# Finding the pressure that gives ZnPbTe2 (I4/mcm) a target lattice parameter c

We search for the pressure that brings the lattice parameter c of ZnPbTe2 (I4/mcm) to 6.8765 Å ± 0.0070 Å. All runs use PBEsol in VASP. Calculations can be done at 0, 1, 2, 3 and 4 GPa only.

First run: 0 GPa, giving 7.0094 Å. The last result is too high, and pressure usually shortens the lattice parameters. The next setting is 2 GPa. It yields 6.9375 Å.

A linear estimate from the last two runs puts the target near 3.7 GPa. We run at 4 GPa, the closest setting, and get 6.8721 Å. This lies within the tolerance. The search stops here, after three runs.